The task was to find which of 12 crystals of space group R-3m had a minimum direct gap of 2.60 eV, within 0.09 eV. The minimum direct gap was calculated with TPSS in VASP for one candidate at a time. Before these calculations, all structures had been relaxed with PBE. The known mean atomic mass of the candidates is listed in the next table.

\begin{tabular}{lr}
\hline
candidate & mean atomic mass (u) \\
\hline
ZrRuN2 & 55.08 \\
LuTlTe2 & 158.64 \\
Pb2TeSe & 155.24 \\
TlSbTe2 & 145.34 \\
TlBiTe2 & 167.14 \\
CsPt2Se3 & 126.66 \\
AlCuO2 & 30.63 \\
YGa4N5 & 43.78 \\
ScAlN2 & 24.99 \\
Mg2AsBr & 50.86 \\
Sc4InN5 & 36.47 \\
LiAlO2 & 16.48 \\
\hline
\end{tabular}

The choice was guided by earlier results for crystals of space group R-3m, in which a higher mean atomic mass was mostly found together with a smaller minimum direct gap.

For the first candidate, TlBiTe2, the minimum direct gap was 0.50 eV.

Because the result was too low, the search turned to a lower mean atomic mass. CsPt2Se3, with a mean atomic mass of 126.66 u, gave 1.12 eV.

A straight line through the last two results put the target at a mean atomic mass of about 30.03 u. Of the remaining candidates, AlCuO2 came closest, with 30.63 u, and it gave 2.64 eV.

Since this was close enough to 2.60 eV, this crystal was the one looked for and the search ended after three runs.